The aim is to find which of 10 crystals of four elements has a minimum direct gap of 2.723 eV, within 0.090 eV. The minimum direct gap is calculated for one candidate at a time with PBEsol in VASP 6.6.1. The following table gives the formation energy of every candidate. These values come from earlier calculations.

| candidate | structure | formation energy (eV/atom) |
|---|---|---|
| MgZnCd2Se4 | Cm | -0.733 |
| Li2TaVS6 | R3 | -0.895 |
| BaLaBiI8 | C2 | -1.347 |
| Na5InSe2S2 | P2_1 | -0.993 |
| Ca2ScBiO6 | P4/mmm | -2.333 |
| LaYV2O8 | I-4m2 | -3.110 |
| MgCdSnS3 | P3m1 | -0.793 |
| Zr2TiGe3O9 | Amm2 | -2.364 |
| Sr2GaSbO6 | I4/m | -2.350 |
| Al4GaSbAs4 | R3m | -0.343 |

Among crystals of four elements, a higher formation energy has mostly gone together with a smaller minimum direct gap in earlier results, and the choice was made accordingly.

For the first candidate, Na5InSe2S2, the result is 1.689 eV.

Since the value is too low, the next candidate should have a lower formation energy. Ca2ScBiO6 (-2.333 eV/atom) is chosen and gives 0.269 eV.

The result for Ca2ScBiO6 moved away from the target, against the rule of thumb. The formation energy therefore does not determine the result alone. Since the value is too low, the next candidate should have a lower formation energy. LaYV2O8 (-3.110 eV/atom) is chosen and gives 2.979 eV.

The result is too high, so a crystal with a higher formation energy is chosen next: Zr2TiGe3O9, with -2.364 eV/atom. It gives 2.673 eV.

The search ends here, as this crystal fits the target. In total, four runs were made.